Finding a crystal with a given refractive index among crystals of space group R-3m

Among 9 crystals of space group R-3m, we look for one with a refractive index of 2.495 ± 0.040. Candidates are calculated one by one with PBEsol in VASP. The minimum direct gap of every candidate is known from earlier calculations and listed below.

\begin{tabular}{lr}
\hline
candidate & minimum direct gap (eV) \\
\hline
NaBiS2 & 1.543 \\
Mg6ZnO7 & 3.470 \\
RbLaO2 & 3.350 \\
Mg2Pt3O8 & 1.756 \\
NaYbTe2 & 2.251 \\
SrCaF4 & 7.048 \\
RbScO2 & 3.605 \\
RbYO2 & 3.729 \\
RbLaS2 & 2.708 \\
\hline
\end{tabular}

Earlier calculations on crystals of space group R-3m show minimum direct gaps and refractive indices mostly moving in opposite directions: a larger minimum direct gap tends to come with a lower refractive index. The search relies on this.

SrCaF4 is calculated first and gives 1.517. This is too low, so the next candidate has a smaller minimum direct gap: RbScO2, at 3.605 eV. It gives 2.027. The result lies below the target. A crystal with a smaller minimum direct gap comes next, Mg2Pt3O8 (1.756 eV), and gives 2.423. The value is too low. Moving to a smaller minimum direct gap, we take NaBiS2, whose minimum direct gap is 1.543 eV, and obtain 2.940. The search is complete without a hit. Its guiding rule, applied to the results, places the minimum direct gap of the wanted crystal between 1.543 eV and 1.756 eV. All untried candidates fall outside this window. The closest value, 2.423, was found for Mg2Pt3O8.